## SiSn2Pb (Pmm2): finding the biaxial strain in the (001) plane that gives the wanted volume per atom

The question is at which biaxial strain in the (001) plane the volume per atom of SiSn2Pb (Pmm2) reaches 33.6 Å³, within 0.1 Å³. I answered it with calculations using PBE in ABINIT 10.8.3. Runs were only possible at -1.5, -0.75, 0, +0.75 and +1.5 %, so the answer is limited to those points.

A first run at 0 % yields 33.9 Å³. Here the physics helps: stretching a crystal usually gives it more volume. With the current value too high, the search moves to -0.75 %, giving 33.6 Å³. With that, the target is met within tolerance and no further runs are needed.